Finding the pressure that gives Al2SbP (P3m1) a chosen c-axis lattice thermal conductivity at 300 K

Which pressure gives Al2SbP (P3m1) a c-axis lattice thermal conductivity at 300 K of 25.34 W/(m K), within 0.05 W/(m K)? This is found by calculation, with PET-MAD-S 1.6 in UPET. The choice is restricted to 0, 0.5, 1 and 2 GPa.

First run at 0 GPa: the result is 24.47 W/(m K). Since the first run sat at the edge of the available settings and its value was too low, the remaining settings all lie on one side. Of these, 0.5 GPa is tried next and gives 24.77 W/(m K). A straight line through the last two runs reaches the target at about 1.45 GPa. The nearest available setting, 1 GPa, gives 25.09 W/(m K). That moved towards the target without reaching it, so the next run goes further, to 2 GPa. It gives 25.37 W/(m K). This lies close enough to the target of 25.34 W/(m K), and the search stops after four runs.